Finding a crystal with the wanted minimum direct gap among crystals of two elements

The aim is to find, among 8 crystals of two elements, one whose minimum direct gap is 3.5 eV to within 0.1 eV. Each candidate is calculated in turn with HSE06, using Quantum ESPRESSO. The crystal structures used here had been relaxed beforehand with r2SCAN+rVV10. For every candidate, the mean atomic mass is known in advance. Here they are:

```
candidate    structure  mean atomic mass (u)
BN                 R3m                  12.4
AlN           P6_3/mmc                  20.5
MoO3            P2_1/m                  36.0
BN         zinc blende                  12.4
BN               P-6m2                  12.4
WCl6             Im-3m                  56.6
BP            P6_3/mmc                  20.9
CrF6               R-3                  23.7
```

For crystals of two elements, earlier calculations suggest that the mean atomic mass and the minimum direct gap tend to move in opposite directions: a higher mean atomic mass mostly means a smaller minimum direct gap. That guides which candidate to try. The first candidate is BN (R3m), and its minimum direct gap comes out as 6.1 eV. The value lies above the target, and CrF6, whose mean atomic mass of 23.7 u is higher, is tried next. The result is 3.5 eV. That fits the target of 3.5 eV, so this crystal is the answer.